### Looking among crystals that contain lead for a set density of states near the Fermi level

The search covers 11 crystals that contain lead, looking for a density of states near the Fermi level of 0.13 states/eV per atom give or take 0.02 states/eV per atom. Each candidate is calculated in turn, with PBE+D3 in CP2K 2026.2.

Values of mean nearest-neighbour distance for the candidates come from earlier calculations and are given below.

```
candidate	structure	mean nearest-neighbour distance (Å)
SrCuPbO3	Imm2	2.163
GePb3C2	Imm2	2.397
Ge2SnPb	P3m1	2.716
Li3Pb	Fm-3m	2.879
La6ZnPbC2	P4/mmm	2.807
Cu2SnPbTe4	I-4	2.690
PbBi	CsCl type	3.463
Si2Ge3Pb2C	Pm	2.270
LiPb	CsCl type	3.080
GeSn2Pb3	Imm2	2.864
Li2SiPbO4	Pmmm	1.960
```

Among crystals that contain lead, a larger mean nearest-neighbour distance has mostly gone with a higher density of states near the Fermi level in earlier results. The search uses this as a guide, within crystals that contain lead.

1. The first candidate is PbBi, with a density of states near the Fermi level of 0.60 states/eV per atom.
2. Too high. The next candidate should have a smaller mean nearest-neighbour distance, so Cu2SnPbTe4 (2.690 Å) is tried. It gives 0.51 states/eV per atom.
3. Since the value is too high, SrCuPbO3 is chosen for its smaller mean nearest-neighbour distance of 2.163 Å. Its result is 0.13 states/eV per atom.

This is the crystal in question, and the search ends.